Goal: find, among 11 crystals that contain beryllium, a crystal whose elastic constant C33 is within 4 GPa of 121 GPa. The elastic constant C33 of each candidate is calculated separately with PET-MAD-S 1.6 in UPET. The table below lists the formation energy of every candidate, taken from earlier calculations.

```
candidate    structure  formation energy (eV/atom)
BeHgSn2As4         I-4                     −0.1373
Mg3Be2Se4S       I-4m2                     −1.2279
MgBeSe2         P6_3mc                     −1.1051
BeAg2GeS4          I-4                     −0.5660
Mg2Zn3BeTe6       P3m1                     −0.7023
BeHgS2            P3m1                     −0.6017
BeCd4Te5           R3m                     −0.5090
Be2SiSnSb4         I-4                      0.0142
Zn3Be2SeS4       I-4m2                     −1.0380
La2Be3As4        P-6m2                     −0.7445
Be4CdSe2S3         R3m                     −0.9750
```

Earlier results show a trend for crystals that contain beryllium. Those whose formation energy is higher mostly have a lower elastic constant C33, and this guides the selection.

We start with Be2SiSnSb4: 90 GPa.

The result falls short of the target. Moving to a lower formation energy, we take BeHgSn2As4 (−0.1373 eV/atom), which gives 90 GPa.

To bring the value up, BeCd4Te5 is chosen for its lower formation energy of −0.5090 eV/atom. It yields 77 GPa.

The result for BeCd4Te5 departs from the expected trend, which shows that the formation energy is only a rough guide. The search proceeds. Since the value is below the target, the next candidate has a lower formation energy: Zn3Be2SeS4 at −1.0380 eV/atom, giving 120 GPa.

This crystal fits the requirement within the tolerance, which completes the search after four runs.